Searching crystals of two elements for a target maximum atomic spin moment

The aim is to find, among 11 crystals of two elements, one whose maximum atomic spin moment is 2.900 μB to within 0.090 μB. Each candidate is calculated in turn with r2SCAN+rVV10, using the unnamed plane-wave code. The geometries come from an earlier relaxation with PBE. The table below lists the density of states near the Fermi level for each candidate, taken from earlier calculations.

| candidate | structure | DOS within 0.2 eV of the Fermi level (states/eV per atom) |
|---|---|---|
| Ni3Ir | R-3m | 1.175 |
| Co3Mo | P6_3/mmc | 0.671 |
| FeNi | P4/mmm | 0.595 |
| Co3Ge2 | P-6m2 | 0.871 |
| FeNi3 | Pmmn | 0.698 |
| Co9Cu | Amm2 | 0.735 |
| Co9Ag | Amm2 | 0.724 |
| Fe4Ni | I4/m | 0.622 |
| Ni3Sb | R-3m | 0.860 |
| Ni2Cu | I4/mmm | 1.060 |
| Ni3Ru | R-3m | 1.408 |

Among crystals of two elements, a higher density of states near the Fermi level has mostly gone with a smaller maximum atomic spin moment in earlier results. We use that to guide the choice. To start, we calculate Ni3Ru and get 0.854 μB. That is too low, so a crystal with a lower density of states near the Fermi level is next: Co3Ge2, whose density of states near the Fermi level is 0.871 states/eV per atom. It gives 1.396 μB. Below the target. FeNi has a lower density of states near the Fermi level, 0.595 states/eV per atom, and gives 2.963 μB. That matches the target of 2.900 μB, and the search ends after three runs.